Which of 15 crystals of four elements reaches a formation energy of −2.806 eV/atom, within 0.100 eV/atom? PBEsol calculations in VASP test one candidate at a time.

Each candidate's volume per atom, taken from earlier calculations:

| candidate | volume per atom (Å³) |
|---|---|
| GaIn3AsN3 (Amm2) | 17.1 |
| Cs2NaInI6 (P4/mmm) | 43.5 |
| Ag5PS4I2 (Amm2) | 23.0 |
| Zr3HfCN3 (Amm2) | 11.9 |
| ScTaBO (P-6m2) | 11.9 |
| In2AuSn2Sb (R3m) | 26.9 |
| CsNaH2O2 (Pm) | 18.0 |
| Pt2Ru2Si3Ge (Pm) | 14.3 |
| In2AgAu4Sn (Pmm2) | 19.9 |
| AlGa7Sb4As4 (Pm) | 25.6 |
| Ga2InBiO6 (P-3m1) | 12.5 |
| LaCrTeO6 (P-31m) | 13.6 |
| AlGa5BiAs5 (P3m1) | 24.1 |
| HfTi2GeO8 (Pmmm) | 10.7 |
| HfTiV2O8 (Cm) | 11.7 |

Among crystals of four elements, those whose volume per atom is larger have mostly shown a higher formation energy in earlier results. The search uses this as a guide.

First candidate: Pt2Ru2Si3Ge, with a formation energy of −0.649 eV/atom. To come down, the next choice is HfTi2GeO8, whose volume per atom of 10.7 Å³ is smaller. It gives −2.875 eV/atom. This crystal fits the target, so the search stops here.